# Among films that contain silicon, a crystal with the right ionisation energy

The task is to pick out, among 11 films that contain silicon, one with an ionisation energy of 6.44 eV, within 0.10 eV. Each candidate is calculated in turn with WC in SIESTA 5.4.2. Before these calculations, the crystal structures had been relaxed with a different method, PBEsol. Earlier calculations already provide the band gap of each candidate, listed in the table below.

```
candidate      crystal structure                               film  band gap (eV)
SiGe(0001)                  R-3m                   19.2 Å, H-capped          0.765
ZnSiO3(001)                 C2/m                              5.5 Å          2.689
TiPdSi(110)         half-Heusler                              4.1 Å          0.161
CdSiN2(11-20)                R3m                              6.3 Å          0.735
SiO2(0001)                P3_221                              9.1 Å          3.773
Si3Sn(11-20)                 R3m                    6.0 Å, H-capped          1.401
SiC(110)             zinc blende                    7.7 Å, H-capped          1.970
SiGe2F(001)                    –   10 Å, H-capped, F at the surface          0.637
SiGe2Cl(001)                   –  10 Å, H-capped, Cl at the surface          0.717
SiGeN2O(001)                P2_1                             19.2 Å          2.823
Sc2Si2O7(110)               C2/m                              5.1 Å          3.677
```

In earlier calculations on films that contain silicon, a larger band gap has mostly been accompanied by a higher ionisation energy, which gives the search a sensible direction.

For SiGe2Cl(001), the first crystal tried, the result is 5.57 eV. The value lies below the target. A larger band gap is needed, and Si3Sn(11-20), with 1.401 eV, gives 4.75 eV. The result for Si3Sn(11-20) moved away from the target, against the rule of thumb, so the band gap is evidently not all that counts. The search goes on. Since the value is below the target, the search moves to a crystal with a larger band gap, namely SiGeN2O(001) (2.823 eV), which gives 6.43 eV. That falls inside the tolerance, so this is the crystal the search set out to find.